## Determination of the pressure giving a set volume per atom for GaAlAs2 (P3m1)

The pressure is sought at which the volume per atom of GaAlAs2 (P3m1) comes to 22.52 Å³, within 0.03 Å³. The volume per atom is calculated with PBE+D3(BJ) in GPAW. Given: calculations can be carried out at 0, 0.5, 1, 1.5 and 2 GPa and at no intermediate or further setting.

Run 1 (0 GPa): 22.99 Å³. The value is too high. Given that pressure lowers the volume per atom, the appropriate next setting is 0.5 GPa. The run with 0.5 GPa gives 22.83 Å³.

The last two runs, joined by a straight line, put the target near 1.47 GPa. Run at 1.5 GPa, the closest available: 22.53 Å³. The target is 22.52 Å³, and this result is within the tolerance. Total: three runs.